The search looks among 11 crystals that contain aluminium for one with a mean nearest-neighbour distance of 2.4422 Å, within 0.0200 Å. Each candidate is calculated in turn with PBE in VASP. For all candidates, the mean atomic mass is known in advance. The values are as follows.

| candidate | structure | mean atomic mass (u) |
|---|---|---|
| Al3SbPN | P3m1 | 41.28 |
| Al4Ni2AgRu | R-3m | 54.28 |
| LaSc6AlN8 | Pmm2 | 34.23 |
| Al2In4As5N | Cm | 75.16 |
| Al3Ni | Cu3Au type | 34.91 |
| AlSb3As2P2 | Pm | 75.51 |
| Al3FeO6 | R3 | 23.28 |
| AlNi6Ge | P4/mmm | 56.47 |
| AlCoAgIr | F-43m | 96.50 |
| Al8Cu3Pt | C2 | 50.13 |
| Cs3NbAl2C3 | P-62m | 64.63 |

The search was guided by earlier results for crystals that contain aluminium. In these, the mean nearest-neighbour distance is mostly larger where the mean atomic mass is higher.

1. The first calculation, for Al3Ni, gives 2.7187 Å.
2. This is too high. A crystal with a lower mean atomic mass is next. This is Al3FeO6, with a mean atomic mass of 23.28 u. It gives 1.8910 Å.
3. The last two results define a straight line. It reaches the target near a mean atomic mass of 31.02 u. LaSc6AlN8, with 34.23 u, is closest. It yields 2.1978 Å.

Of the values computed in three runs, the one for LaSc6AlN8 (2.1978 Å) came closest. By those results and the search rule, the wanted crystal should have a mean atomic mass between 34.23 u and 34.91 u. No untried candidate falls there, so the search ends without a result.